This search finds the biaxial strain in the (001) plane for which the volume per atom of Cd5Se4S (R3m) equals 28.8 Å³ within 0.1 Å³. Calculations: rSCAN, VASP. Calculations exist for 0, +1, +2 and +3 % and for no other settings.

We start at +3 %. The result is 29.2 Å³. Because stretching a crystal usually gives it more volume, a result that is too high calls for a move toward +2 %. That run gives 28.8 Å³. The result meets the tolerance. We stop here.